Which biaxial strain in the (001) plane brings the density of Zn2SiGeN4 (Pc) to 5.60 g/cm³, within 0.01 g/cm³? Calculations with PBEsol in VASP can answer this. Please keep in mind that only -2, -1, 0, +1 and +2 % can be computed. Intermediate settings are not accessible.

At 0 %, the calculation gives 5.53 g/cm³. Because stretching a crystal usually lowers its density, and the current value is too low, the appropriate next step is −2 %. The run there gives 5.67 g/cm³. Linearly, the target would be reached at about −1.0 %. The nearest setting available is −1 %, and it yields 5.60 g/cm³. The result is within the tolerance, which ends the search after three runs.